Among 13 crystals of three elements, a crystal with a band gap of 3.58 eV within 0.10 eV is sought. The candidates are calculated one after another with r2SCAN+rVV10 in VASP 6.6.1. The geometries used here had been obtained beforehand by relaxation with PBEsol. The table below lists the known mean atomic mass of each candidate.

| candidate | structure | mean atomic mass (u) |
|---|---|---|
| TiNiSi | half-Heusler | 44.9 |
| LuY3Mg2 | C2 | 81.7 |
| Ta2NbTe6 | C2/m | 135.6 |
| InCuO | Cmme | 64.8 |
| Zr3HfO8 | P-4m2 | 48.3 |
| NaNO3 | R-3c | 17.0 |
| Ce2TiO6 | P-3m1 | 47.1 |
| BaLiP | P-62m | 58.4 |
| MgZn2O3 | Cmc2_1 | 33.8 |
| MnFeNi | I4mm | 56.5 |
| Mg2ZnN2 | I4/mmm | 28.4 |
| TlNi2Se2 | I4/mmm | 95.9 |
| AlIn3N4 | Cm | 53.4 |

Earlier results indicate that, within crystals of three elements, the band gap mostly falls as the mean atomic mass rises: those with a higher mean atomic mass have a smaller band gap. The search was directed on this basis.

For AlIn3N4, the first crystal calculated, the band gap comes out as 0.75 eV.

To raise the result, a crystal with a lower mean atomic mass is selected: NaNO3 (17.0 u). Its calculation yields 3.55 eV.

This crystal is therefore the one that was sought, and the search was concluded after two runs.